In this example we ask which of 12 crystals that contain bismuth has a volume per atom of 15.68 Å³, within 0.60 Å³. The volume per atom is calculated for one candidate at a time, using r2SCAN in the unnamed plane-wave code.

Before we begin, we collect the known values of mean atomic mass for all candidates in a table.

| candidate | mean atomic mass (u) |
|---|---|
| Pt2Bi3 (P6_3/mmc) | 203 |
| CuBi (NiAs type) | 136 |
| LiTiSnBiO6 (R3) | 48 |
| ScAl2BiO6 (R32) | 40 |
| InBiSbAs (R3m) | 130 |
| AuBiO2 (P4mm) | 109 |
| Ga2In2Bi3As (Pmm2) | 134 |
| KZr2BiO6 (Fm-3m) | 53 |
| Lu2VBiO8 (I-4) | 61 |
| PbBiSbS3O3 (P1) | 76 |
| TaBiP4O10 (Pc) | 42 |
| Ag2BiO3 (Pnn2) | 79 |

To choose among the candidates, we can draw on earlier results for crystals that contain bismuth. In these, crystals with a higher mean atomic mass mostly have a larger volume per atom.

1. The first candidate is Lu2VBiO8, with a calculated volume per atom of 12.10 Å³.
2. This is too low, so we next choose a crystal with a higher mean atomic mass: Ag2BiO3, whose mean atomic mass is 79 u. It gives 15.22 Å³.

With this result we have found the crystal we were looking for, and no further candidates need to be examined.